The question for CdHg5S6 (Pm) is which share of S replaced by Se puts its volume per atom at 28.70 Å³, allowing 0.20 Å³ either way. We find out with PBE calculations in the unnamed code. Only the settings 0, 16.7, 50, 83.3 and 100 % were available for the calculations.

At 83.3 %, the first calculation gives 29.86 Å³. This is too high, but a single point does not show the direction, so we make a second run at 100 %. The result is 30.52 Å³. The straight line through the last two points meets the target at roughly 54 %. At 50 %, the closest available setting, the result is 28.59 Å³. With this result inside the tolerance, we can stop the search.